Finding a crystal with a chosen band gap among crystals that contain tin

PBE calculations in Quantum ESPRESSO 7.5, one candidate at a time, are used to find which of 8 crystals that contain tin has a band gap of 0.99 eV to within 0.08 eV.

The candidates and their mean nearest-neighbour distances, as found in earlier calculations, are as follows.

| candidate | mean nearest-neighbour distance (Å) |
|---|---|
| HfSnO4 (P-4m2) | 2.050 |
| MgSnO2 (P4/nmm) | 2.156 |
| WSnO4 (P4/mmm) | 2.154 |
| GeSnO3 (Amm2) | 1.985 |
| SiGeSn2O8 (P1) | 1.794 |
| TiSnS4 (I-4m2) | 2.447 |
| SnPb3O (Pm-3m) | 2.755 |
| SiSn (CsCl type) | 3.035 |

In earlier results for crystals that contain tin, mean nearest-neighbour distance and band gap mostly move in opposite directions: a larger mean nearest-neighbour distance goes with a smaller band gap. The next candidate is chosen on that basis.

WSnO4 is calculated first and gives 0.00 eV. To bring the value up, SiGeSn2O8 is chosen for its smaller mean nearest-neighbour distance (1.794 Å). Result: 2.54 eV. A straight line through the last two results puts the target at a mean nearest-neighbour distance of about 2.014 Å. Nearest remaining: GeSnO3 (1.985 Å), which gives 0.96 eV. This crystal meets the target within the tolerance. The search stops here.